# Determination of the biaxial strain in the (100) plane at which MgZn4O5 (Cm) attains a specified mean nearest-neighbour distance

The task is to find the biaxial strain in the (100) plane at which MgZn4O5 (Cm) has a mean nearest-neighbour distance of 1.9694 Å, to within 0.0010 Å. The answer is sought through rigid-ion Morse calculations in LAMMPS. The settings open to calculation are restricted to -2, -1, 0, +1 and +2 %.

The initial run is made at 0 % and gives 1.9648 Å.

The value so far is too low. Since stretching a crystal usually moves its atoms apart, the next setting is +1 %, which gives 1.9693 Å. The result meets the target within the tolerance, and the search stops here, after two runs.